### Solution: choosing the share of Sb replaced by As that gives ScSbTeSe2 (R3m) its wanted effective hole mass

Using r2SCAN+D3(BJ) in VASP, runs at several settings of share of Sb replaced by As are made until the effective hole mass of ScSbTeSe2 (R3m) lies within 0.020 mₑ of 0.498 mₑ. The setting must be one of 0, 25, 50, 75 and 100 %, as no other runs are possible.

Run one is made at 75 % and gives 0.205 mₑ. That is too low, and one run alone does not show which way to go, so a second run is made at 100 %. It gives 0.173 mₑ. The last step went the wrong way, so the next run is at 50 %, on the other side. It gives 0.238 mₑ. Further in the same direction, at 0 %, the result is 0.491 mₑ. At 0 % the result is 0.491 mₑ, which meets the target of 0.498 mₑ. That took four runs in all.